**Searching among crystals of space group Cmm2 that contain oxygen for a chosen longitudinal speed of sound**

Which of 11 crystals of space group Cmm2 that contain oxygen has a longitudinal speed of sound of 7.034 km/s, within 0.030 km/s? Calculations with PET-OMat-S in UPET are run for one candidate at a time. The mean atomic mass of each candidate needs no new calculation. It is given in the table below.

| candidate | mean atomic mass (u) |
|---|---|
| Hf2NbAlO8 | 50.4 |
| Zr2NbVO8 | 37.9 |
| IrRuW2O8 | 65.7 |
| VIr2RuO8 | 55.4 |
| Hf2TiNbO8 | 52.1 |
| ZrHfTaNbO8 | 56.0 |
| Hf2NbVO8 | 52.4 |
| TiTa2NbO8 | 52.6 |
| HfTaNbVO8 | 52.6 |
| TaIr2RuO8 | 66.2 |
| W2SiGeO8 | 49.7 |

For crystals of space group Cmm2 that contain oxygen, the longitudinal speed of sound has mostly decreased as the mean atomic mass increased in earlier results. The choice of the next candidate follows this pattern.

First, ZrHfTaNbO8 is examined. Its longitudinal speed of sound is 6.455 km/s. This result is too low. A crystal with a lower mean atomic mass is taken next. This is W2SiGeO8, with a mean atomic mass of 49.7 u, and it gives 6.880 km/s. Too low a value calls for a lower mean atomic mass. The candidate Zr2NbVO8, with 37.9 u, is calculated next and gives 7.571 km/s. The search ends without a match. The results so far and the rule that guided the search put the mean atomic mass of the wanted crystal between 37.9 u and 49.7 u. None of the untried candidates falls in that range. The closest result was that of W2SiGeO8, at 6.880 km/s.